A target effective electron mass among crystals that contain aluminium

Among 10 crystals that contain aluminium, we seek one with an effective electron mass of 0.425 mₑ within 0.010 mₑ. The calculations use PBE+D3(BJ) as implemented in CP2K, one candidate at a time. The geometries come from an earlier relaxation with PBE. For each candidate, the band gap is known from previous calculations. These values are shown below.

```
candidate            band gap (eV)
Li2Al2Si3GeO12 (P1)          4.493
Al2In3P5 (R3m)               1.158
Al3InO6 (R3)                 3.471
Al3In4P7 (R3m)               1.200
Al8GaInAs10 (Cm)             1.166
Li2Al2SiGe3O12 (P1)          3.556
Al4Sb2AsP (P-42m)            0.652
Li2Al3AgO6 (C2/m)            2.352
AlGa5N6 (Cm)                 2.053
Lu4AlGa3O12 (R3)             3.033
```

Previous results on crystals that contain aluminium indicate that the effective electron mass is mostly larger where the band gap is larger. The search relies on this trend. Al2In3P5 is calculated first. The result is 0.103 mₑ. The value lies below the target, so we move to a larger band gap. Li2Al2SiGe3O12 has 3.556 eV and gives 0.442 mₑ. The last two results define a straight line. It meets the target at a band gap of roughly 3.436 eV. We take Al3InO6 (3.471 eV), the nearest candidate left, and obtain 0.350 mₑ. The search ends without a match. The results so far and the search rule place the wanted crystal at a band gap between 3.471 eV and 3.556 eV. No untried candidate has a band gap in that range. The closest result was that of Li2Al2SiGe3O12, at 0.442 mₑ.